## Selecting among crystals of space group Pc by minimum direct gap

The search asks which of 12 crystals of space group Pc has a minimum direct gap of 5.3 eV, within 0.1 eV. The minimum direct gap is calculated with HSE06@PBE in GPAW, one candidate at a time. The geometries come from an earlier relaxation with PBE and were kept as they were for the present calculations. Before any calculation of the target property, the mean atomic mass of every candidate was already available, as listed below.

| candidate | mean atomic mass (u) |
|---|---|
| Cd2SiGeN4 | 47.70 |
| TaSbP4O10 | 36.66 |
| ZrHfS4 | 66.33 |
| TaAlO4 | 45.32 |
| NaLiAl2O4 | 18.49 |
| Mg2SiSnN4 | 31.43 |
| TaBiP4O10 | 42.11 |
| Cd2SiSnN4 | 53.46 |
| ZrHfSe4 | 97.60 |
| TaAsP4O10 | 33.73 |
| MgZnSi2N4 | 25.24 |
| ZrSnO4 | 45.66 |

Earlier results for crystals of space group Pc show that those with a higher mean atomic mass mostly have a smaller minimum direct gap, and this guided the choice of candidates.

1. For TaBiP4O10, the first crystal tried, the result is 2.6 eV.
2. The value falls short, so NaLiAl2O4 is calculated next, as its mean atomic mass of 18.49 u is lower. This gives 6.1 eV.
3. A straight line through the last two results puts the target at a mean atomic mass of about 23.89 u. Of the candidates left, MgZnSi2N4 comes closest, with 25.24 u, and gives 5.3 eV.

This crystal is therefore the one the search was looking for, found after three runs.